### A target mean nearest-neighbour distance among crystals that contain indium

Using MACE and MACE-MPA-0, the mean nearest-neighbour distance of 11 crystals that contain indium is calculated one candidate at a time until a value of 2.5527 Å within 0.0200 Å is found. Known values of mean atomic mass for all candidates are given in the following table.

```
candidate      structure  mean atomic mass (u)
GaIn3Sb4              Cm                   113
LiInSe            P4/mmm                    67
GaIn3Au3Sb           R3m                   141
Sr2NbInO6          Fm-3m                    48
Na5InSe2S2          P2_1                    45
MgInPO5           P2_1/c                    31
AlIn2BSb4             Pm                    94
AlGa2In2SbAs4         Cm                    82
YSc2In2N5            R3m                    48
Al2GaInAs3P         Amm2                    62
InCd2AsO2         I4/mmm                    74
```

A trend is known from earlier results for crystals that contain indium: a higher mean atomic mass mostly goes with a larger mean nearest-neighbour distance. It is applied here to guide the choice.

The search starts with Sr2NbInO6, which gives 2.2013 Å.

As the last value lies below the target, AlGa2In2SbAs4, with a higher mean atomic mass of 82 u, follows. It yields 2.5392 Å.

The crystal sought is thereby found, and no further candidates are examined.